To find the biaxial strain in the (0001) plane that brings the mean nearest-neighbour distance of TaMo (R-3m) to 2.72 Å (within 0.01 Å), I ran a series of r2SCAN calculations with VASP. Only the following settings are available for the runs: 0, +1.5, +3 and +4.5 %.

Starting at 0 %, the run gives 2.76 Å.
Too high on the first try, and that try was already at one end of the range. So the remaining candidates all lie on one side, and the next run uses +3 %, giving 2.69 Å.
A linear estimate from the last two runs says about +1.7 %. So the next run is at +1.5 %, the nearest available, giving 2.72 Å.
That is within the tolerance, so the search stops here.